At what strain along [110] under uniaxial stress does the volume per atom of LiPb (CsCl type) come to 21.337 Å³ (within 0.020 Å³)? To find out, we ran PBEsol calculations in GPAW 26.7.0. Only a fixed set of settings is available for runs, namely -3.6, -2.4, -1.2 and 0 %.

The first run, at 0 %, gives 21.563 Å³.

So far the result is too high. The physics helps here: stretching a crystal usually gives it more volume. Following that, we go to −2.4 %, which gives 21.350 Å³.

The target of 21.337 Å³ is met within the tolerance, and the search ends here.